## Biaxial strain in the (11-20) plane needed for the target in-plane stress of Al3P2N (P3m1)

At which biaxial strain in the (11-20) plane does the in-plane stress of Al3P2N (P3m1) come to 1.392 GPa, within 0.300 GPa? We answer this with PBEsol calculations in VASP. Calculations can be run at -1.6, -0.8, +0.8 and +1.6 % and at no other settings.

We start at -1.6 % and obtain -3.463 GPa. So far the result is too low, and more stretching needs more tensile stress. The search therefore moves to -0.8 %, giving -1.708 GPa.

A linear estimate from the last two runs puts the target near +0.61 %. We run at +0.8 %, the closest available setting, and get 1.561 GPa. That lies within tolerance of the target of 1.392 GPa. The search ends after three runs.

The table lists every run above in the order it was made.

```
strain (%)  in-plane stress (GPa)
-1.6                       -3.463
-0.8                       -1.708
0.8                         1.561
```